### The biaxial strain in the (001) plane required for a given strain normal to the plane of SrRuO3 (I4/mcm)

Calculations with PBEsol in VASP are used to find the biaxial strain in the (001) plane at which the strain normal to the plane of SrRuO3 (I4/mcm) comes to 1.406 %, allowing a deviation of 0.100 %. It should be understood that results can be obtained solely at -1.5, -0.75, +0.75 and +1.5 %.

The first run, at +1.5 %, gives -1.339 %. The next run uses +0.75 % and gives -0.621 %. This setting was chosen because the value so far was too low, and a crystal that is stretched in a plane usually gets thinner across it. On a linear estimate from the preceding two runs, the target should be met near -1.37 %. The next run is at -1.5 %, the nearest setting available, and gives 1.344 %. This result agrees with the target of 1.406 % within the tolerance, and the search ends after three runs.